# Selection of a crystal by volume per atom from crystals of three elements

The aim is to find which of 15 crystals of three elements has a volume per atom of 36.74 Å³, within 0.80 Å³. The volume per atom is calculated with PBE in the unnamed code, one candidate at a time. The mean atomic mass of each candidate is already known:

```
candidate           mean atomic mass (u)
ZrTi3Si8 (Cm)                       38.3
GaInS3 (P6_3/mmc)                   56.1
CsCu2Cl3 (Cmcm)                     61.1
YCoO3 (Pnma)                        39.2
AlInP2 (Cm)                         50.9
Al4Ni11Cu (Pm-3m)                   51.1
GaBO3 (R-3c)                        25.7
CoNiSi4 (P4/mmm)                    38.3
PbBrCl (P-42_1m)                   107.5
TaNb2C3 (Amm2)                      67.1
Al2BN3 (Cm)                         17.8
Fe2TeO6 (P4_2/mnm)                  37.3
InAg7O4 (C2/m)                      77.8
Ni3PdSi4 (Pmc2_1)                   49.4
WSiGe (I4mm)                        94.9
```

In crystals of three elements, earlier results link a higher mean atomic mass mostly to a larger volume per atom. This trend guides which candidate comes next.

1. First, InAg7O4 is calculated: 19.28 Å³.
2. Since the value falls short of the target, PbBrCl follows, with a higher mean atomic mass (107.5 u) and a result of 37.10 Å³.

This lies within tolerance, so this crystal is the one sought.